The thickness of a film with (11-20) faces at which the mean nearest-neighbour distance of HfTaN2 (P-6m2) reaches 2.150 Å, within 0.003 Å, is sought by calculations with CHGNet 0.3.0 in the chgnet package. No settings other than 4.5, 6, 7.5 and 9 Å were considered in the runs.

The first calculation, at 7.5 Å, results in 2.142 Å. The value falls short of the target, but the direction of change cannot be told from a single run. A further run at 4.5 Å gives 2.096 Å.

The value moved away from the target with the last step. The setting is taken to the other side, to 9 Å, and gives 2.152 Å. This is within the tolerance, and the search is ended.